## ZnS (zinc blende): determination of the pressure that yields a target elastic constant C12

The target is an elastic constant C12 of 111.1 GPa for ZnS (zinc blende), with an accepted deviation of 2.0 GPa. The required pressure is found from a series of PBEsol calculations in Quantum ESPRESSO. Calculations can be performed only at 0, 2.5, 5, 7.5 and 10 GPa.

At 5 GPa, a value of 88.6 GPa is obtained in the first run. As the value falls short of the target and the direction of change is not yet known, a further run at 10 GPa is carried out. It yields 110.2 GPa. This is within the tolerance around the target of 111.1 GPa, and the search is ended after two runs.